For InBSb2 (R3m), we look for the pressure that brings the lattice parameter a to 3.9794 Å, to within 0.0090 Å, using AM05 calculations in VASP. For this, the options are 0, 1.5, 3 and 4.5 GPa, with nothing outside that list.

Run one is at 0 GPa and comes out at 4.0951 Å. 1.5 GPa comes next, because the value is too high and pressure usually shortens the lattice parameters. This run gives 4.0416 Å.

Drawing a straight line through the last two results puts the target near 3.2 GPa. We run the nearest available setting, 3 GPa, and get 3.9818 Å. This is close enough to 3.9794 Å, and the search ends.